# The volume per atom of BN (P6_3/mmc) as a function of the biaxial strain in the (0001) plane

Using tblite 0.8.0 with GFN1-xTB, runs at several settings were made to find the biaxial strain in the (0001) plane at which the volume per atom of BN (P6_3/mmc) is 8.972 Å³, within 0.040 Å³. Only the settings -4.5, -3, -1.5 and 0 % were available for the runs.

Starting at 0 %, the calculation returns 9.190 Å³. Physics gives a clear hint here: stretching a crystal usually gives it more volume. With the value too high, the next setting to try was -3 %, and it produced 8.706 Å³. Drawing a straight line through the last two results, the target would be reached at about -1.4 %. The closest setting available is -1.5 %, and it gives 8.951 Å³. With 8.951 Å³ at -1.5 %, the target of 8.972 Å³ is met, and the search was completed in three runs.